# Volume per atom of Co2CuRu (Cm) as a function of biaxial strain in the (100) plane

The aim is to set the biaxial strain in the (100) plane so that Co2CuRu (Cm) reaches a volume per atom of 11.49 Å³, to within 0.05 Å³. Calculations with PBE in VASP 6.6.1 are used for this. Runs are only possible at -3, -1.5, 0, +1.5 and +3 %.

A first calculation at 0 % gives 12.01 Å³. The result so far is too high. Physics gives a guide here: stretching a crystal usually gives it more volume. Following it, we choose −1.5 % and obtain 11.76 Å³. A linear estimate from the last two points puts the target near −3.1 %. We run at −3 %, the closest setting on offer, and get 11.51 Å³. The result falls within the tolerance. No further runs are needed.